For GeSe (rock salt), we need the pressure at which its lattice parameter a comes to 5.5100 Å within 0.0070 Å. We find it with PBEsol runs in SIESTA 5.4.2. Any run has to use one of 0, 1.5, 3, 4.5 and 6 GPa.

The first run, at 1.5 GPa, gives 5.5901 Å.

The value so far is too high. Since pressure usually shortens the lattice parameters, the next run uses 4.5 GPa, which gives 5.5148 Å.

That is close enough to the target of 5.5100 Å, and the search stops here.